Of 9 crystals of three elements, the one whose Debye temperature equals 233 K to within 20 K is to be identified. Calculations are done singly, with PET-OMAD-S using UPET. For each candidate, the volume per atom is available from earlier work and is summarised here.

```
candidate,structure,volume per atom (Å³)
LiMoSe2,R-3m,17.014
Al3GaIr4,Im-3m,13.449
Pd4Si3Ge,Pm,14.847
Hf3Si3N8,R-3m,10.726
Cs2BrCl,Heusler,35.923
IrMoGe2,P2_1,14.800
GaAlP2,P3m1,20.302
TiNb2N3,P-6m2,10.287
Mo2AsN,P-6m2,12.618
```

Previous results for crystals of three elements point to an opposing tendency, namely that a larger volume per atom mostly accompanies a lower Debye temperature. This informs the choice.

Starting with Hf3Si3N8, the result was 636 K.

The result exceeds the target. The next candidate is therefore Cs2BrCl, whose volume per atom is larger at 35.923 Å³. Its result was 142 K.

The result falls short of the target. The next candidate is therefore GaAlP2, whose volume per atom is smaller at 20.302 Å³. Its result was 440 K.

After three runs, no crystal meeting the condition has been found. The results and the search rule together place the volume per atom of the wanted crystal between 20.302 Å³ and 35.923 Å³, a range that no remaining candidate occupies. Nearest to the target of 233 K was Cs2BrCl, with 142 K.